# Solution: choosing the strain along [001] under uniaxial stress that gives MgCrO4 (Cmcm) its wanted density

Problem: at which strain along [001] under uniaxial stress does the density of MgCrO4 (Cmcm) reach 3.181 g/cm³, within 0.004 g/cm³? Calculations with PET-OMAD-S in UPET answer this. Only the following settings are available: -2, -1, 0, +1 and +2 %.

A first calculation at 0 % yields 3.204 g/cm³.

Here the value is too high. It is known that stretching a crystal usually lowers its density, so +2 % is chosen next. The run gives 3.162 g/cm³.

Drawing a straight line through the last two results puts the target at about +1.1 %, so +1 % is run next and gives 3.183 g/cm³.

Since this lies within the tolerance of the target value, no further runs are needed.